Pressure as a handle on the mean nearest-neighbour distance of InF3 (R-3c)

At which pressure does the mean nearest-neighbour distance of InF3 (R-3c) come to 2.038 Å, within 0.002 Å? Calculations with r2SCAN in VASP answer this. For this exercise, the available settings are limited to 0, 5, 10 and 15 GPa.

The search begins at 0 GPa, which gives 2.083 Å. So far the result is too high, and it is known that pressure usually brings the atoms closer together. The search therefore continues with 5 GPa and obtains 2.067 Å. Taking a straight line through the last two points, the target falls at about 14.1 GPa. Running at the nearest setting, 15 GPa, gives 2.039 Å. Since this is within the tolerance, no further runs are needed. In total the search took three runs.